For Re3B (Cmcm), the volume per atom is to reach 12.52 Å³, within 0.01 Å³. The pressure needed for this is found with PBE calculations in the unnamed plane-wave code. The available runs are limited to 0, 3, 6 and 9 GPa.

At 9 GPa, the first run gives 12.23 Å³. So far the value is too low. It is known that pressure lowers the volume per atom. The search therefore moves to 3 GPa, which gives 12.42 Å³. A straight line through the last two runs reaches the target at about -0.2 GPa. The nearest setting available is 0 GPa. It gives 12.52 Å³. That is within the tolerance, so no further run is needed.